# Search over pressure for the wanted mean nearest-neighbour distance of AlRuBi2O6 (Fm-3m)

For AlRuBi2O6 (Fm-3m), we are looking for the pressure that gives a mean nearest-neighbour distance of 2.038 Å within 0.001 Å. Each run is a PBEsol calculation in GPAW. We can carry out the calculations at 0, 2, 4, 6 and 8 GPa, and at no other settings.

We started at 0 GPa and got 2.057 Å. So far the result is too high. Since pressure usually brings the atoms closer together, we moved to 2 GPa next, and that gave 2.049 Å.

Following a straight line through the last two runs, the target should be near 4.8 GPa. At 4 GPa, the nearest setting available, we get 2.043 Å. The linear estimate from the two most recent runs is about 5.7 GPa, so we went to the nearest available setting, 6 GPa. That gives 2.036 Å. No setting meets the tolerance. The neighbours 4 GPa and 6 GPa bracket the target of 2.038 Å, with 6 GPa nearer at 2.036 Å. Drawing a straight line between their results, we would expect 2.038 Å at about 5.4 GPa.